The question here is at which biaxial strain in the (0001) plane the band gap of WMoS4 (P-6m2) reaches 0.38 eV, to within 0.02 eV. We answer it with LDA calculations in Quantum ESPRESSO. The calculations can only be run at the following settings: -3, -1.5, 0, +1.5 and +3 %.

A first run at 0 % returns 0.74 eV. This is too high, and a single run does not tell us which way to go. So we make a second run, at −3 %, which gives 0.85 eV. Since the result moved further from the target, we switch to the other side and run at +1.5 %, which yields 0.67 eV. We are closer but not there yet. Continuing in the same direction to +3 %, we find 0.39 eV. This meets the target within the tolerance, and the search stops here. All together, four runs were made.